## Which strain along [100] under uniaxial stress brings ZrTi4N5 (I4/m) to the set uniaxial stress

For ZrTi4N5 (I4/m), the strain along [100] under uniaxial stress is varied until the uniaxial stress is -6.10 GPa within 1.00 GPa. Each run is a PBE calculation in CP2K. The settings open to us are limited to -2.4, -1.2, +1.2 and +2.4 %.

Run one is at +1.2 % and gives 5.31 GPa. Current result too high, and more stretching needs more tensile stress, so the search moves to -1.2 %. Result: -5.89 GPa. The search ends with this run, as the result lies within the tolerance.